### Matching a set density among crystals of space group P3m1 that contain lead

This search goes through 12 crystals of space group P3m1 that contain lead, one at a time, until one shows a density of 5.682 g/cm³ within 0.100 g/cm³. Method: PBE in Quantum ESPRESSO. Each candidate is listed with its mean atomic mass, which is already known.

```
candidate	mean atomic mass (u)
CaAl2SiPb	65.87
GePb2Se3	120.66
SiPb3	162.42
GePbAsN	92.19
GePb3C2	119.71
Si3Ge4Pb	72.75
Ge7Pb	89.45
MgPb2SeS2	96.97
GePb2C	124.76
ZnPbS2	84.17
Si5Ge6Pb	65.28
SiGePb2C4	70.39
```

Among crystals of space group P3m1 that contain lead, a higher mean atomic mass has mostly gone with a higher density in earlier results, so that guides which candidate to try.

First candidate: Si5Ge6Pb, with a density of 4.590 g/cm³. Since the value is too low, Ge7Pb is tried next for its higher mean atomic mass of 89.45 u. It gives 5.690 g/cm³. The search ends here, with this crystal as the answer.